The question is at which pressure the mean nearest-neighbour distance of Ga2Cu2Se3S (C2) comes to 2.2974 Å, within 0.0020 Å. It was answered by calculations with PBEsol using the unnamed code. Results can be obtained at 0, 1, 2, 3 and 4 GPa, and at no other settings.

Initially, a value of 2.3165 Å was obtained at 0 GPa.

Because pressure usually brings the atoms closer together, a value that is too high indicates on which side the next setting should lie. Accordingly, 2 GPa was tried, with a result of 2.2969 Å. This result is within the tolerance, so the search was concluded.